Which of 13 films that contain bromine has a minimum direct gap of 3.58 eV, within 0.10 eV? We calculate the minimum direct gap for one candidate at a time, with PBEsol in GPAW 26.7.0.

Each candidate's mean nearest-neighbour distance is known from earlier calculations and is shown below.

| candidate | crystal structure | film | mean nearest-neighbour distance (Å) |
|---|---|---|---|
| CsBrF(110) | I4/mmm | 12.1 Å | 2.571 |
| LiAlBr4(100) | Cmmm | 12.6 Å | 2.459 |
| RbBr(001) | – | 10 Å, Rb at the surface | 3.403 |
| AgBi2S3Br(010) | P2_1/m | 6.0 Å | 2.546 |
| Cs2Ga2Br3Cl3(110) | Fmm2 | 7.5 Å | 2.560 |
| Cs5Br4Cl(100) | I4/m | 16.9 Å | 3.473 |
| Ca2BrN(11-20) | R-3m | 7.3 Å | 2.438 |
| CsCdBr3(10-10) | P6_3/mmc | 6.6 Å | 2.920 |
| PbBrF(100) | P4/nmm | 8.3 Å | 2.535 |
| In2IBr(010) | Amm2 | 11.6 Å | 3.020 |
| Si4Br(111) | – | 13 Å, H-capped, Br at the surface | 2.304 |
| Tl2BrCl(11-20) | R-3m | 4.5 Å | 2.936 |
| CsSrBr3(001) | Pnma | 12.1 Å | 3.079 |

For films that contain bromine, earlier results suggest that the minimum direct gap is mostly larger when the mean nearest-neighbour distance is larger. We let this guide the search.

First comes PbBrF(100): 3.29 eV.

Since the value is too low, the next candidate has a larger mean nearest-neighbour distance: Cs2Ga2Br3Cl3(110) with 2.560 Å, giving 2.56 eV.

The result for Cs2Ga2Br3Cl3(110) moved away from the target, against the rule of thumb, so mean nearest-neighbour distance is not all that counts. We continue the search. Since the value is too low, the next candidate has a larger mean nearest-neighbour distance: Tl2BrCl(11-20) with 2.936 Å, giving 3.60 eV.

So this is the crystal we wanted, found after three runs.